Searching crystals that contain tungsten for a chosen formation energy

Here are 10 crystals that contain tungsten. We want one whose formation energy comes to -2.42 eV/atom, within 0.08 eV/atom. Candidates are calculated one after another with PBE in Quantum ESPRESSO.

The mean nearest-neighbour distance of every candidate is known from previous calculations. Here they are.

| candidate | structure | mean nearest-neighbour distance (Å) |
|---|---|---|
| TaWN2 | Pmm2 | 2.216 |
| TiNiRuW | P4mm | 2.544 |
| HfW2N3 | P-3m1 | 2.183 |
| WP | zinc blende | 2.347 |
| NbWC2 | R-3m | 2.199 |
| TiW | CsCl type | 2.752 |
| Ta5NbW6 | Cm | 2.756 |
| Cd3WS6 | Fm-3m | 2.596 |
| NbAgWO6 | R3 | 1.929 |
| TiWO4 | Cmmm | 1.991 |

In earlier results for crystals that contain tungsten, those with a larger mean nearest-neighbour distance mostly had a higher formation energy. This rule shapes which candidate comes next.

The search opens with TiW. Its formation energy is 0.09 eV/atom. That is too high, so the next candidate should have a smaller mean nearest-neighbour distance. The choice is TiWO4, whose mean nearest-neighbour distance is 1.991 Å. It gives -2.40 eV/atom. The result for TiWO4 is -2.40 eV/atom, which meets the target of -2.42 eV/atom. The search needed two runs.